The task is to find the strain along [1-100] under uniaxial stress at which the density of AlGa5As6 (P3m1) reaches 4.753 g/cm³, to within 0.004 g/cm³. Calculations with PBE in GPAW are used to answer it. Only the settings -1.6, -0.8, 0, +0.8 and +1.6 % are available for calculation.

We began at 0 %, which gives 4.776 g/cm³.

With the current result too high, the search moves to +0.8 %, because stretching a crystal usually lowers its density. The new value is 4.755 g/cm³. The result is within tolerance of the target of 4.753 g/cm³, and the search closes here.